## Finding the pressure at which V2CO (R-3m) reaches a target lattice parameter a

The question here is at which pressure the lattice parameter a of V2CO (R-3m) reaches 2.923 Å, within 0.001 Å. Calculations with PBEsol in GPAW are used to answer it. Only the settings 0, 1.5, 3 and 6 GPa were available for the runs.

First, 0 GPa is tried, giving 2.933 Å.

It is known that pressure usually shortens the lattice parameters. With the present value too high, the next run therefore uses 3 GPa, which yields 2.923 Å. Since this result is close enough to the target of 2.923 Å, the search ends.